Target: a lattice parameter c of 46.152 Å for ZnS (R3m), within 0.090 Å. Calculations with PBE+D3(BJ) in VASP search over pressure. Runs can be made at 0, 3, 6 and 12 GPa and at no other settings.

The search starts at 0 GPa and gets 46.654 Å. Because pressure usually shortens the lattice parameters, a value that is too high points to 6 GPa. That setting gives 45.645 Å. A linear estimate from the last two runs puts the target near 3.0 GPa. The closest setting, 3 GPa, yields 46.112 Å. With 46.112 Å at 3 GPa, the target of 46.152 Å is met after three runs.